The mean nearest-neighbour distance is to be calculated with CHGNet 0.3.0+D3(BJ) in the chgnet package, one crystal at a time, until one of 10 crystals that contain selenium is found with a value of 2.378 Å, within 0.010 Å.

Known values of the mean atomic mass for the candidates are as follows.

| candidate | structure | mean atomic mass (u) |
|---|---|---|
| In2SeS | P-3m1 | 85.17 |
| W3MoSe6S2 | P3m1 | 98.78 |
| MgZnSeS | P3m1 | 50.18 |
| Ga2In6Se5S3 | P3m1 | 82.46 |
| Zn8Te3Se3S2 | Pm | 75.43 |
| WSeS | P-6m2 | 98.29 |
| ZrSnSe3S | P3m1 | 79.82 |
| HfSe2 | P4_2/nmc | 112.14 |
| W4Se5S3 | Cm | 102.20 |
| Al2SeS | P-3m1 | 41.25 |

In earlier results for crystals that contain selenium, those with a higher mean atomic mass mostly also had a larger mean nearest-neighbour distance. This trend is used to decide which candidate to try next.

The first candidate is W4Se5S3, with a mean nearest-neighbour distance of 2.464 Å. The value is too high, so the search turns to a lower mean atomic mass: Ga2In6Se5S3, at 82.46 u, gives 2.571 Å. With Ga2In6Se5S3 the value moved away from the target, contrary to the rule of thumb. The mean atomic mass evidently does not decide everything, and the search goes on. Since the value is too high, the next crystal should have a lower mean atomic mass. The choice is MgZnSeS, at 50.18 u, and it yields 2.382 Å. The result matches the target of 2.378 Å within the tolerance, and this crystal is the one sought. The search ends after three runs.